Which of 11 crystals of space group Pa-3 has a transverse speed of sound of 1.896 km/s, to within 0.080 km/s, is determined by calculating one candidate after another with PBEsol in VASP 6.6.1. For each candidate, the mean nearest-neighbour distance has been obtained in earlier calculations. These values are collected in the table below.

```
candidate  mean nearest-neighbour distance (Å)
RuS2                                    2.2416
OsS2                                    2.2807
FeTe2                                   2.5484
RhS2                                    2.2971
AlSb                                    2.6511
OsSe2                                   2.4687
NiTe2                                   2.5992
PdTe2                                   2.7157
PbO2                                    2.1961
PtSe2                                   2.5322
PdSe2                                   2.4920
```

The choice of the next candidate was guided by earlier results for crystals of space group Pa-3, according to which the transverse speed of sound mostly falls as the mean nearest-neighbour distance rises.

The first candidate is FeTe2, for which a transverse speed of sound of 3.196 km/s is obtained. A crystal with a larger mean nearest-neighbour distance is required because the result lies above the target. PdTe2, with a mean nearest-neighbour distance of 2.7157 Å, is calculated next and gives 1.829 km/s. This crystal is thus the one sought, and no further candidates were calculated. In total, two runs were made.